The question addressed here is the share of P replaced by Sb needed for the volume per atom of GaP (zinc blende) to reach 20.24 Å³ within 0.40 Å³. It is answered by LDA calculations run in GPAW. Calculations are available only at 0, 25, 50, 75 and 100 %.

A first calculation at 25 % yields 21.80 Å³.

Since the result is too high and its dependence on the setting is not yet known, a second run follows at 75 %. It yields 25.56 Å³.

A straight line through the previous two results crosses the target at about 4 %. Taking the nearest available setting, 0 %, yields 20.07 Å³.

With this result inside the tolerance, the search is complete.

The table below lists all runs described above in the order in which they were carried out.

```
share replaced (%)  volume per atom (Å³)
25                                 21.80
75                                 25.56
0                                  20.07
```